At which biaxial strain in the (001) plane does MgF2 (rutile) attain a volume per atom of 10.64 Å³ within 0.03 Å³? I address this question with PET-OMAD-S in UPET. Only the settings -3.6, -2.4, -1.2 and 0 % could be computed, so the answer has to be chosen from among them.

I begin at 0 %, where I find 10.99 Å³.

At this point my result was too high. It is known that stretching a crystal usually gives it more volume, so the next setting I chose was −2.4 %, and it yielded 10.64 Å³.

This is close enough to 10.64 Å³ to meet the tolerance, and I stopped there.